Among 9 crystals that contain nitrogen, I looked for a maximum zone-centre phonon frequency without LO shift of 636.3 cm⁻¹ to within 30.0 cm⁻¹, calculating one candidate at a time with optB88-vdW in VASP 6.6.1. For every candidate, the mean atomic mass is already known:

```
candidate,mean atomic mass (u)
Al4PN3 (P-43m),22.62
B4PN3 (P-43m),14.53
ScInN2 (R-3m),46.95
TaN (WC type),97.48
HfN (zinc blende),96.25
BN (P-6m2),12.41
Sr2ZnN2 (I4/mmm),53.73
AlN (P-6m2),20.49
HfN (rock salt),96.25
```

To pick the next candidate, I leaned on a pattern seen in earlier results for crystals that contain nitrogen: where the mean atomic mass is higher, the maximum zone-centre phonon frequency without LO shift is mostly lower.

I started with B4PN3, which gives 1160.0 cm⁻¹. Since the value is too high, I chose HfN (zinc blende), with a mean atomic mass of 96.25 u, which is higher. The result is 496.6 cm⁻¹. That is too low, so next comes a crystal with a lower mean atomic mass: Sr2ZnN2, with 53.73 u. It gives 639.4 cm⁻¹. That value is what I was looking for, so the search ends with this crystal.